The biaxial strain in the (001) plane that gives Zn2SO4 (P2/c) a chosen density

The aim is to find the biaxial strain in the (001) plane at which the density of Zn2SO4 (P2/c) reaches 3.85 g/cm³, within 0.01 g/cm³. Calculations with PBE+D3(BJ) in VASP 6.6.1 answer this. Runs were possible only at the settings -1.5, -0.75, 0, +0.75 and +1.5 %.

We begin at +1.5 %. The result is 3.74 g/cm³.

The result so far is too low. It is known that stretching a crystal usually lowers its density. The next run therefore uses +0.75 %. It gives 3.77 g/cm³.

Fitting a straight line to the last two runs points to about −1.25 %. We take −1.5 % as the nearest option. The result is 3.86 g/cm³.

The tolerance is met, and the search stops after three runs.